### Finding the biaxial strain in the (001) plane that gives RbBr (rock salt) a chosen band gap

The question is which biaxial strain in the (001) plane gives RbBr (rock salt) a band gap of 4.17 eV, with a tolerance of 0.01 eV. Runs with PBEsol in VASP settle it. We can run the calculation only at -1, 0, +1 and +2 %.

We start the search at 0 %, which gives 4.22 eV. We are above the target but cannot yet tell which way to move, so we calculate at +2 % as well. This gives 4.12 eV. The last two runs, joined by a straight line, point to roughly +1.0 %. We choose +1 %, the nearest available setting, and find 4.17 eV. This lies within the tolerance, and the search ends after three runs.